Search over biaxial strain in the (0001) plane for a target density of PdTe2 (CdI2 type)

The task is to find the biaxial strain in the (0001) plane at which the density of PdTe2 (CdI2 type) reaches 8.458 g/cm³, within 0.020 g/cm³. This is determined by calculations with PBEsol in the unnamed plane-wave code. Only the settings -2.4, -1.2, 0, +1.2 and +2.4 % can be run.

The search starts at -2.4 %, with a result of 8.538 g/cm³. The current result is too high. Since stretching a crystal usually lowers its density, the next run uses -1.2 %, on the side this indicates. It gives 8.455 g/cm³. This is within the tolerance, and the search ends.